Dependence of the electron affinity of NbReWS6 (single layer) on biaxial strain in its plane

For NbReWS6 (single layer), the aim is an electron affinity of 4.680 eV within 0.030 eV, reached by varying the biaxial strain in its plane. The runs use LDA in PySCF. The geometries used here come from an earlier relaxation with r2SCAN. Calculations are available only at the settings 0, +1.2, +2.4 and +3.6 %.

A first calculation at 0 % yields 4.489 eV. The value from the first run, made at the end of the available range, is too low. The search accordingly moves to the settings that remain on one side, beginning with +1.2 %, which gives 4.670 eV. With the result inside the tolerance, the search is complete after two runs.